Runs with r2SCAN in VASP 6.6.1 were used to locate the share of W replaced by Nb at which the lattice parameter a of GaW3 (Pm-3n) equals 5.163 Å to within 0.009 Å. Only 0, 16.7, 50, 83.3 and 100 % are available as settings for the runs.

A first calculation at 50 % returns 5.062 Å. That is too low, and one run does not show which way to go, so the second run is at 16.7 %. It gives 4.998 Å.

This step took the value away from the target, so the next setting is 100 %, in the other direction. It gives 5.158 Å. That meets the target within the tolerance, and the search ends there.